The task is to find, among 8 crystals that contain tellurium, a crystal with a band gap of 1.0 eV, within 0.1 eV. Candidates are calculated one at a time with mBJ in VASP 6.6.1. All structures were relaxed with r2SCAN+D3(BJ) before these calculations.

The mean atomic mass of each candidate is already known and is listed below.

| candidate | mean atomic mass (u) |
|---|---|
| Ga8Te2Se3S3 (Cm) | 71.63 |
| In8Te2Se3S3 (Cm) | 94.18 |
| Te2C (rutile) | 89.07 |
| Hg4TeSO8 (P2) | 77.86 |
| Te2C (Pnma) | 89.07 |
| Al8Te2Se3S3 (Cm) | 50.26 |
| WTeSe (P6_3mc) | 130.14 |
| Hg2TeO4 (P2/c) | 84.68 |

Earlier results for crystals that contain tellurium show that a higher mean atomic mass mostly comes with a smaller band gap. This trend guides the choice of candidates.

1. First, Te2C (rutile) is calculated. Its band gap is 1.3 eV.
2. The result is too high. The next candidate, In8Te2Se3S3, has a higher mean atomic mass (94.18 u) and gives 1.3 eV.
3. The value lies above the target, so WTeSe, whose mean atomic mass is higher at 130.14 u, is calculated next. It gives 1.0 eV.

This crystal therefore meets the criterion, and the search stops after three runs.